For Nb4CN3 (Pmm2), which pressure gives a density of 8.01 g/cm³? Within 0.02 g/cm³ is close enough. Calculations with PET-OMat-S in UPET 0.3.1 will tell. Calculations can be run at 0, 3, 6, 9 and 12 GPa, and at no other setting.

The first run is at 9 GPa. It gives 8.07 g/cm³. So far the value is too high. Since pressure raises the density, the search moves to 6 GPa. The result is 8.00 g/cm³. This meets the target of 8.01 g/cm³. We stop here. Between the runs, interpolation gives about 6.43 GPa for exactly 8.01 g/cm³.